We want to find the shear strain between [1-100] and [11-20] at which Mo2Se3S (P3m1) has a mean nearest-neighbour distance of 2.475 Å, give or take 0.001 Å. The runs use PBE+D3(BJ) in VASP. Keep in mind that calculations can be run only at 0, +1.5, +3 and +4.5 %, so the answer has to be one of these settings.

At +1.5 %, the first calculation gives 2.481 Å. This is too high, and one run does not tell us which way to go, so a second run is made at +3 %. It gives 2.476 Å. That is close enough to the target of 2.475 Å, and the search stops after two runs.